The goal here is to find, among 12 point defects in crystals that contain tungsten, one with a change in volume per atom of −1.502 %, within 0.100 %. Candidates were calculated one after another with PBE+D3(BJ) in GPAW. The table lists the distance to the site's neighbours of the candidates, as obtained in earlier calculations.

```
candidate,crystal structure,defect,mean distance to neighbours (Å)
TaWS4,P-6m2,25% Cl,2.51
W3MoSe6S2,P3m1,16.7% As,2.58
Ta2W2TeSe7,P3m1,"I-doped, cell of 36 atoms",2.78
TaW3Se8,P-6m2,12.5% P,2.42
VWTe2S2,P3m1,25% Br,2.70
W2Mo2Se3S5,P3m1,16.7% I,2.83
NbW3S8,P-6m2,"Sb-doped, cell of 36 atoms",2.77
WMoTeSe3,P3m1,"V-doped, cell of 24 atoms",2.50
WMoTeS3,P3m1,"P-doped, cell of 36 atoms",2.43
W3MoTe4Se4,Pmm2,12.5% Bi,2.87
Nb2WMoS8,P3m1,12.5% Ta,2.45
WMo3Se5S3,P3m1,20% As,2.57
```

Within point defects in crystals that contain tungsten, the distance to the site's neighbours and the change in volume per atom have mostly risen together in earlier results: a larger distance to the site's neighbours, a larger change in volume per atom. That helps decide where to look. The first candidate is W3MoSe6S2 with 16.7% As, whose change in volume per atom comes out at −1.267 %. That is too high, so a crystal with a smaller distance to the site's neighbours comes next: WMo3Se5S3 with 20% As, with a distance to the site's neighbours of 2.57 Å. It gives −1.494 %. The search is finished: this is the crystal that was sought, found after two runs.